# The strain along [0001] under uniaxial stress that gives ZnGeN2 (R3m) a chosen transverse strain

The search varies the strain along [0001] under uniaxial stress until the transverse strain of ZnGeN2 (R3m) matches −0.41 % within 0.04 %, using PBEsol in VASP. Runs are possible at -2, -1, +1 and +2 % only.

The first run, at −2 %, gives 0.44 %. The value so far is too high. Since a crystal that is stretched in one direction usually shrinks across it, the search moves to +1 %, which gives −0.20 %.

The last two runs, joined by a straight line, point to about +2.0 %. The search takes +2 %, the nearest available, and obtains −0.38 %. With this result inside the tolerance, the search concludes after three runs.